Among 10 crystals of four elements, the aim was to find one with a formation energy of −1.139 eV/atom within 0.100 eV/atom. The formation energy was calculated for one candidate at a time with r2SCAN in the unnamed code. For each candidate, the volume per atom was already available from earlier calculations and is listed here.

| candidate | structure | volume per atom (Å³) |
|---|---|---|
| NbRe3Te4S4 | R3m | 22.45 |
| HfTi2Pb3O9 | Cm | 13.27 |
| YScSi2O7 | C2 | 12.15 |
| CdPb2Te2Se | I4/mmm | 31.74 |
| NaCa2V3O10 | P4/mmm | 11.91 |
| GdY3Cu2O8 | Amm2 | 12.40 |
| Na4CuPdF8 | P-1 | 12.52 |
| CdAg2GeTe4 | I-42m | 32.26 |
| TiMo2SnTe8 | C2/m | 29.35 |
| AlIn4Sb3As2 | R3m | 31.33 |

The choice was guided by earlier results for crystals of four elements, in which a larger volume per atom mostly went with a higher formation energy.

A first calculation for AlIn4Sb3As2 yielded a formation energy of −0.281 eV/atom. The result was too high, so a crystal with a smaller volume per atom was chosen next: NbRe3Te4S4, with a volume per atom of 22.45 Å³. It gave −0.573 eV/atom. The value was above the target. A crystal with a smaller volume per atom, HfTi2Pb3O9 at 13.27 Å³, was calculated next and yielded −2.611 eV/atom. No further candidate was calculated. Taken together, the results and the search rule indicated volume per atom between 13.27 Å³ and 22.45 Å³ for the wanted crystal, yet no untried candidate had a value there. Of all the results, that of NbRe3Te4S4 came closest, with −0.573 eV/atom.